Selection of a crystal from crystals that contain phosphorus by its effective electron mass

The question is which of 14 crystals that contain phosphorus has an effective electron mass of 0.28 mₑ, within 0.02 mₑ. The effective electron mass is calculated for one candidate at a time with PBE+D3(BJ) in CP2K. Structural relaxation was done separately with PBE, and the relaxed structures were used as input.

The following table lists the previously calculated minimum direct gap of each candidate.

| candidate | structure | minimum direct gap (eV) |
|---|---|---|
| Ba4Zn2Bi2AsP | Cm | 0.35 |
| Al5BP6 | Cm | 1.22 |
| B4SbP3 | P-43m | 0.95 |
| Al4Sb2AsP | P-42m | 0.65 |
| GaAlP2 | R3m | 1.85 |
| Al3In4P7 | R3m | 1.20 |
| Al2AsP | R3m | 2.09 |
| InP3O9 | Cc | 4.29 |
| Al2In3P5 | R3m | 1.16 |
| GaIn4P5 | R3m | 0.35 |
| B4Sb2AsP | P-42m | 0.90 |
| Rb3GaP2 | C2/c | 1.18 |
| Al3In2As3P2 | R3m | 0.72 |
| Al3In2As3P2 | Cm | 1.07 |

The choice was guided by a trend seen in earlier results for crystals that contain phosphorus: a larger minimum direct gap mostly comes with a larger effective electron mass.

1. GaIn4P5 was calculated first and gives 0.04 mₑ.
2. To bring the result up, GaAlP2 was tried, having a larger minimum direct gap of 1.85 eV. It gives 0.39 mₑ.
3. A linear estimate from the last two results places the target near a minimum direct gap of 1.38 eV. The closest remaining candidate is Al5BP6, at 1.22 eV, which gives 0.40 mₑ.
4. The rule of thumb fails for Al5BP6, whose result is further from the target. This shows that minimum direct gap is not the whole story, and the search continues. To bring the result down, Al4Sb2AsP was tried, having a smaller minimum direct gap of 0.65 eV. It gives 0.14 mₑ.
5. The linear estimate based on the last two points gives a minimum direct gap of about 0.96 eV. Among the candidates not yet calculated, B4SbP3 is closest at 0.95 eV. It gives 0.29 mₑ.

This crystal is thus the one that was sought, found after five runs.